Which pressure gives ZnCdO2 (P4/mmm) the density we want

Using PET-OMat-S in UPET, we look for the pressure at which ZnCdO2 (P4/mmm) reaches a density of 7.393 g/cm³, allowing 0.030 g/cm³ either way. Runs can only be done at the following settings: 0, 3, 6 and 12 GPa.

The first result, at 0 GPa, is 7.165 g/cm³. Given that pressure raises the density, and with the last value too low, the search moves on to 6 GPa. That run gives 7.456 g/cm³.

The target sits between 0 GPa and 6 GPa, so we go to 3 GPa and get 7.316 g/cm³. So the target of 7.393 g/cm³ is bracketed by two neighbouring settings, 3 GPa and 6 GPa, without either being close enough. The closest result is 7.456 g/cm³, for 6 GPa. A linear estimate between the two puts the crossing at about 4.6 GPa.